We want to find the thickness of a film with (001) faces at which Hf2Ta3 (C2/m) has a mean nearest-neighbour distance of 2.793 Å, give or take 0.003 Å. To do so, we run calculations with r2SCAN in the unnamed code. The calculations can only be carried out at a fixed set of settings, namely 5.8, 8.7, 11.6 and 14.5 Å.

The search opens at 5.8 Å, with a result of 2.733 Å. The first run already used a setting at one end of the available range, and its result came out too low. That leaves only settings on one side to try, so the next run uses 8.7 Å. It gives 2.753 Å. The direction was right and the step too small. At 14.5 Å, further along, the result is 2.793 Å. This result is within the tolerance, which brings the search to an end.